## Setting the minimum direct gap of MgF2 (rutile) by pressure

For MgF2 (rutile), the pressure is sought that brings the minimum direct gap to 9.79 eV, within 0.03 eV, using HSE06 calculations in VASP. The geometries used here were relaxed with PBEsol in an earlier step. Calculations are available only at 0, 3, 6 and 9 GPa.

Run one, at 0 GPa: 9.40 eV.

Since the first run sat at the edge of the available settings and fell short of the target, the search can move in one direction only. 6 GPa comes next and yields 9.79 eV.

That result meets the target of 9.79 eV within the tolerance. The search stops after two runs.